The band gap of 12 crystals of three elements is computed candidate by candidate at the HSE06 level in VASP 6.6.1 until a value of 2.291 eV within 0.200 eV is obtained. Structural relaxation was performed separately, using r2SCAN, before the properties were computed.

Known values of the mean atomic mass are given for all candidates in the following table.

\begin{tabular}{lrr}
\hline
candidate & structure & mean atomic mass (u) \\
\hline
SiGeO4 & Pmmm & 27.5 \\
In2SbAs & P-6m2 & 106.6 \\
ScAuTe2 & P-3m1 & 124.3 \\
InCuO2 & R-3m & 52.6 \\
AlIn4As5 & Imm2 & 86.1 \\
Al6Sb5As & P-62m & 70.5 \\
BaSrO4 & Cmmm & 48.2 \\
GaInN2 & Pna2\_1 & 53.1 \\
AlBN2 & Pmc2\_1 & 16.5 \\
IrSbS & P2\_13 & 115.3 \\
TiVSi4 & F222 & 35.2 \\
WTeO6 & P4mm & 50.9 \\
\hline
\end{tabular}

In previous results for crystals of three elements, the mean atomic mass and the band gap tend to move in opposite directions, so a higher mean atomic mass is taken to indicate a smaller band gap when candidates are selected.

A value of 0.000 eV is obtained for In2SbAs, the first candidate. The value falls short of the target, so a candidate with a lower mean atomic mass is chosen. For Al6Sb5As (70.5 u), 0.000 eV is obtained. A lower mean atomic mass is sought next because the value is too low, and SiGeO4, with a mean atomic mass of 27.5 u, gives 5.220 eV. A linear estimate from the last two results puts the target near a mean atomic mass of 51.6 u. The nearest remaining candidate, WTeO6, with 50.9 u, yields 2.113 eV. This crystal is therefore the one sought, and the search was ended after four runs.